# Adjusting strain along [100] under uniaxial stress to reach a target mean nearest-neighbour distance for Ba2YCu3O7 (Pmmm)

At which strain along [100] under uniaxial stress does the mean nearest-neighbour distance of Ba2YCu3O7 (Pmmm) come to 2.0789 Å within 0.0005 Å? This was determined from a series of PBEsol calculations performed with VASP 6.6.1. Runs are available at 0, +1, +2 and +3 % and at no other settings.

A calculation at 0 % gives a value of 2.0694 Å. Given that stretching a crystal usually moves its atoms apart, and that the value found so far is too low, the search continues at +1 %. The result there is 2.0740 Å. From the last two runs, a linear estimate puts the target at approximately +2.1 %. At +2 %, the closest available setting, the value is 2.0775 Å. The last step went in the right direction but not far enough, so the next run was made further on, at +3 %. It gives 2.0791 Å. This meets the target within the tolerance, and the search is therefore complete.